## A crystal with a prescribed effective hole mass from among crystals of three elements

Among 9 crystals of three elements, I looked for one with an effective hole mass of 3.01 mₑ within 0.05 mₑ, calculating the effective hole mass with GLLB-SC in GPAW 26.7.0 for one candidate at a time. The crystal structures were relaxed beforehand with PBE. Earlier calculations provide the band gap for each of the candidates. These values are collected in the table below.

| candidate | band gap (eV) |
|---|---|
| HfSn3O8 (Pmmm) | 3.463 |
| Pb2SeS (Fd-3m) | 1.145 |
| Ga3InN4 (Cm) | 1.749 |
| GaPSe4 (I-4) | 2.741 |
| Ti3PtS8 (R-3m) | 0.592 |
| ZrSnC2 (P3m1) | 1.887 |
| HfTiO4 (P-42_1m) | 4.362 |
| GePSe3 (P2_1/c) | 2.578 |
| Cs3Sb2Cl9 (P321) | 3.762 |

The choice of candidates was guided by earlier results for crystals of three elements, in which a larger band gap was mostly accompanied by a larger effective hole mass.

My first calculation was for Ga3InN4, giving 0.39 mₑ. That is too low. Moving to a larger band gap, I calculated HfTiO4, whose band gap is 4.362 eV, and found 3.02 mₑ. This crystal is therefore the one I was looking for.